Runs with PBE in Quantum ESPRESSO are used to find the biaxial strain in the (001) plane at which CoNiPt (Imm2) has a density of 13.870 g/cm³, to within 0.030 g/cm³. Calculations are available only at the following settings: -2, -1, 0, +1 and +2 %.

A first calculation at 0 % gives 13.693 g/cm³.

The next run uses -1 % and gives 13.851 g/cm³. This choice follows from the value so far being too low, since stretching a crystal usually lowers its density. This value is acceptable, being within the tolerance, and the search concludes with two runs in all.